Among 10 crystals that contain tellurium, I looked for one with a volume per atom of 13.408 Å³ within 0.600 Å³, calculating the volume per atom with PET-OMat-S in UPET 0.3.1 for one candidate at a time.

The table below gives the known mean atomic mass of every candidate.

<table>
<tr><th>candidate</th><th>mean atomic mass (u)</th></tr>
<tr><td>Cu2B2Te3S (C2)</td><td>70.4</td></tr>
<tr><td>Mg3Zn3TeSe3S2 (P31m)</td><td>58.1</td></tr>
<tr><td>Zn3Te2Se (Imm2)</td><td>88.4</td></tr>
<tr><td>GeBi2Te4 (I-4m2)</td><td>143.0</td></tr>
<tr><td>NbBiTe5 (Pm)</td><td>134.3</td></tr>
<tr><td>Ag2As2Te3S3 (Cm)</td><td>84.5</td></tr>
<tr><td>Sn2TeS (R-3m)</td><td>99.3</td></tr>
<tr><td>MoTeO6 (P4/mbm)</td><td>39.9</td></tr>
<tr><td>CdPb4Te4S (R3m)</td><td>148.4</td></tr>
<tr><td>ZnSnTeSe (Pm)</td><td>97.7</td></tr>
</table>

I chose candidates using a trend seen in earlier results for crystals that contain tellurium: those with a higher mean atomic mass mostly also have a larger volume per atom.

The first candidate was Cu2B2Te3S, for which I obtained a volume per atom of 19.742 Å³.

The value exceeds the target. I therefore chose a candidate with a lower mean atomic mass, namely MoTeO6 (39.9 u), and obtained 13.409 Å³.

This matches the target of 13.408 Å³ within the tolerance, so the search ended here after two runs.